Finding the strain along [100] under uniaxial stress that gives Sc4N3F3 (C2) a wanted uniaxial stress

The aim is to find the strain along [100] under uniaxial stress at which Sc4N3F3 (C2) has a uniaxial stress of −1.7 GPa, to within 0.2 GPa. Runs are made with PBEsol in VASP 6.6.1. Only the following settings can be run: -2, -1, +1 and +2 %.

Starting at +2 %, the value comes out as 1.6 GPa. Current value: too high. Because more stretching needs more tensile stress, the search moves toward −1 %. Result: −0.8 GPa. A straight line through the last two runs reaches the target at about −2.1 %. The nearest available setting is −2 %, which gives −1.7 GPa. Since this lies within the tolerance, the setting is accepted and the search ends.